I looked for the biaxial strain in the (010) plane that brings the minimum direct gap of AlGa3O6 (Cm) to 2.57 eV, within 0.01 eV, using PBE in GPAW and trying one setting after another. Before these calculations, the structures were relaxed with PBEsol. The settings open to us are -1, 0, +1 and +2 %, and no other values can be run.

The first run, at −1 %, gave 2.75 eV.
Because the run at the end of the range already gave too high a value, the remaining candidates all lay on one side of it. Of those, 0 % was next, and it gave 2.67 eV.
A straight line through the last two runs reaches the target at about +1.2 %, and the nearest setting available is +1 %, which gave 2.57 eV.
Since this lies within the tolerance, the search was complete after three runs.